We look for a crystal with a maximum zone-centre phonon frequency without LO shift of 184.4 cm⁻¹, allowing 4.0 cm⁻¹. There are 8 candidates, all crystals that contain tellurium. The calculations use PET-OMat-S in UPET, one candidate at a time.

Known values of the mean atomic mass for all candidates:

| candidate | mean atomic mass (u) |
|---|---|
| CdHgTeS (P2) | 118.2 |
| Mg2HgTe3 (P3m1) | 105.3 |
| Cd2HgTe2S (P3m1) | 118.8 |
| MgHg2Te2Se (Imm2) | 126.6 |
| MgHg2Te3 (Imm2) | 134.7 |
| Na2LiCuTe2 (P-6m2) | 61.9 |
| HgPb5TeSe5 (P3m1) | 146.6 |
| Lu2GeTe (I-42d) | 137.5 |

Among crystals that contain tellurium, earlier results link mean atomic mass and maximum zone-centre phonon frequency without LO shift. A higher mean atomic mass mostly means a lower maximum zone-centre phonon frequency without LO shift. We pick candidates on that basis.

Start with CdHgTeS. The result is 274.2 cm⁻¹. Above the target. The next candidate, HgPb5TeSe5, has a higher mean atomic mass of 146.6 u. It gives 141.9 cm⁻¹. Draw a straight line through the last two results. It meets the target at a mean atomic mass of about 137.5 u. So we try Lu2GeTe, whose mean atomic mass is 137.5 u. It gives 196.0 cm⁻¹. Result: no crystal found. The runs so far and the search rule place the mean atomic mass between 137.5 u and 146.6 u. No untried candidate lies in that range. The closest value came from Lu2GeTe, with 196.0 cm⁻¹.